### Tuning the minimum direct gap of Si3SnO8 (Immm) by varying the biaxial strain in the (010) plane

At which biaxial strain in the (010) plane does the minimum direct gap of Si3SnO8 (Immm) come to 3.97 eV, within 0.07 eV? We answered this with PBE calculations in the unnamed code. Only -3, -1.5, 0, +1.5 and +3 % are available as settings for the runs.

Starting at 0 %, we obtain 3.29 eV. Too low. The next run, at +1.5 %, shows which way to go: it gives 2.93 eV.

A straight line through the last two runs reaches the target at about -2.8 %. The nearest available setting is -3 %, which gives 3.97 eV. This meets the target within the tolerance. The search required three runs.